**Mean nearest-neighbour distance of TaVN2 (P-6m2) as a function of biaxial strain in the (0001) plane**

The aim is to find the biaxial strain in the (0001) plane for which TaVN2 (P-6m2) has a mean nearest-neighbour distance of 2.127 Å, with a tolerance of 0.002 Å. Each run is a calculation with PET-OMAD-S in UPET 0.3.1. Keep in mind that runs exist for -2, -1, 0, +1 and +2 % only.

A first calculation at 0 % yields 2.117 Å.

Given that the value is too low and that stretching a crystal usually moves its atoms apart, the appropriate next setting is +2 %. It yields 2.138 Å.

A linear estimate from the last two runs puts the target near +1.0 %. We use the closest available setting, +1 %, and get 2.127 Å.

That is close enough to the target of 2.127 Å, and the search ends after three runs.

All runs mentioned above appear in the table below, listed in the order in which they were made.

| strain (%) | mean nearest-neighbour distance (Å) |
|---|---|
| 0 | 2.117 |
| 2 | 2.138 |
| 1 | 2.127 |